One at a time, 14 films with (110) faces are calculated with PBE+D3(BJ) in Quantum ESPRESSO until one has an electron affinity of 2.627 eV, within 0.100 eV. Crystal structures were relaxed with PBE before these calculations.

Values of band gap for the candidates come from earlier calculations and are given below.

| candidate | crystal structure | film | band gap (eV) |
|---|---|---|---|
| Na2Ag4Te3(110) | – | 8 Å, Ag at the surface | 0.311 |
| SiC(110) | zinc blende | 6.2 Å, H-capped | 2.461 |
| Na2Li4Te3(110) | – | 8 Å, Li at the surface | 2.050 |
| RbNaHI(110) | P4mm | 9.2 Å | 3.098 |
| Sn2H(110) | – | 9 Å, H-capped, H at the surface | 0.284 |
| MgO(110) | rock salt | 6.0 Å | 1.974 |
| K4Na2Te3(110) | – | 8 Å, K at the surface | 1.778 |
| SnO2(110) | I-42d | 10.3 Å | 1.712 |
| AlCuTe2(110) | I-42d | 10.8 Å | 0.937 |
| Ge2N2O(110) | – | 9 Å, N at the surface | 1.690 |
| CdO(110) | zinc blende | 7.3 Å | 0.652 |
| Mg2SO(110) | P4/mmm | 19.4 Å | 3.063 |
| NaCl(110) | rock salt | 16.1 Å | 4.318 |
| CsI(110) | CsCl type | 16.5 Å | 3.348 |

In earlier results for films with (110) faces, the electron affinity was mostly smaller where the band gap was larger. This rule, limited to films with (110) faces, informs the selection.

The first candidate is SnO2(110), with an electron affinity of 6.090 eV. That is too high, so next comes a crystal with a larger band gap: NaCl(110), at 4.318 eV. It gives 1.962 eV. That is too low, so next comes a crystal with a smaller band gap: RbNaHI(110), at 3.098 eV. It gives 1.476 eV. The result for RbNaHI(110) moved away from the target, against the rule of thumb. So band gap is not all that counts. The search continues. Since the value is too low, Na2Li4Te3(110) is chosen for its smaller band gap of 2.050 eV. Its result is 2.939 eV. A straight line through the two latest results meets the target at a band gap of about 2.273 eV. SiC(110) (2.461 eV) is the nearest still untried, and it gives 2.697 eV. The crystal matches the target of 2.627 eV, so no further crystals need checking.